For ScGaN2 (R-3m), we search for the biaxial strain in the (0001) plane that gives a volume per atom of 10.387 Å³, with a tolerance of 0.030 Å³. The calculations use PBEsol in VASP 6.6.1. Runs can only be done at the following settings: -1, 0, +1 and +2 %.

Our starting point is 0 %, with a result of 10.303 Å³.

It helps to remember that stretching a crystal usually gives it more volume. Our value is too low, so +1 % is the next setting on the right side, and it gives 10.459 Å³. No available setting hits the target. The settings 0 % and +1 % are neighbours, and 10.387 Å³ falls between their results without either coming close enough. The best we have is +1 %, which gives 10.459 Å³. Interpolating linearly between them, the target would be reached at about +0.5 %.